The aim of this series of runs is to find the pressure at which the minimum direct gap of W2Mo2SeS7 (P3m1) reaches 1.216 eV, within 0.004 eV. Each run is a rev-vdW-DF2 calculation in Quantum ESPRESSO 7.5. Because runs are possible only at 0, 0.5, 1, 1.5 and 2 GPa, any setting outside this list lies beyond what the data set can address.

Starting at 0.5 GPa, the value obtained is 1.183 eV. Being too low, this first value calls for a second run to find the direction. At 1.5 GPa the result is 1.214 eV. This meets the target of 1.216 eV within the tolerance, and the search stopped after two runs in total.